Band gap across crystals of four elements: locating a match

The search covers 14 crystals of four elements. Goal: a band gap of 1.5 eV, within 0.1 eV. Each candidate is run separately with revPBE in GPAW 26.7.0. The crystal structures were relaxed beforehand with r2SCAN. Each candidate comes with a known mean atomic mass, as follows:

```
candidate,structure,mean atomic mass (u)
Y2AsTe2S,P-3m1,90.00
KScZr2O6,Pmm2,36.25
Zn3HgTe2Se2,Cm,101.23
ScTaN2O,Cmmm,53.98
HfSnPb2O6,P4/mmm,80.76
NbCu3Se2S2,Cmm2,63.20
Sc2BeP2S,P-6m2,32.16
BaHf2PbO6,Pmm2,79.75
GeSnTeSe,R3m,99.48
Y3BiSe2O4,Amm2,69.76
Ta2Mo2CN,P2/m,96.64
Ta2W2CN,P2/m,125.93
BaCaHf2O6,Pmm2,63.04
NbPtIrW,Pmm2,166.01
```

For crystals of four elements, a higher mean atomic mass has mostly come with a smaller band gap in earlier results, and the choice uses this.

Ta2Mo2CN comes first, with a band gap of 0.0 eV. The last result is below the target, so the search moves to a lower mean atomic mass. ScTaN2O, with 53.98 u, gives 1.5 eV. With this result, the crystal sought is identified.